This section searches 8 crystals that contain tungsten for one with a volume per atom of 15.310 Å³ within 0.400 Å³. Each candidate's volume per atom is calculated in turn with rev-vdW-DF2, using CP2K 2026.2. For each candidate, the mean atomic mass is available in advance, as follows.

| candidate | structure | mean atomic mass (u) |
|---|---|---|
| WMoO4 | Cm | 57.3 |
| ZrWO5 | Pm | 50.7 |
| TaNbW2Si5 | Cm | 86.9 |
| HfWTe2S2 | P-6m2 | 113.6 |
| WSnSe4 | P2/m | 103.1 |
| ReW3Se8 | Pmm2 | 114.1 |
| Ta2PtW | P4/mmm | 185.2 |
| W2Se3S | P3m1 | 106.1 |

The choice is guided by earlier results for crystals that contain tungsten, in which a higher mean atomic mass usually accompanies a larger volume per atom. The search starts with WSnSe4, which gives 24.740 Å³. Since the result is above the target, ZrWO5 is chosen next for its lower mean atomic mass of 50.7 u. Its result is 13.574 Å³. Drawing a straight line through the two latest results gives a mean atomic mass of about 58.8 u. WMoO4, with 57.3 u, is the nearest of those remaining and gives 11.327 Å³. The result for WMoO4 moved away from the target, against the rule of thumb, so the mean atomic mass is evidently not the only factor. The search continues. Since the result is below the target, TaNbW2Si5 is chosen next for its higher mean atomic mass of 86.9 u. Its result is 15.048 Å³. The result is within tolerance of the target, which identifies this as the crystal sought.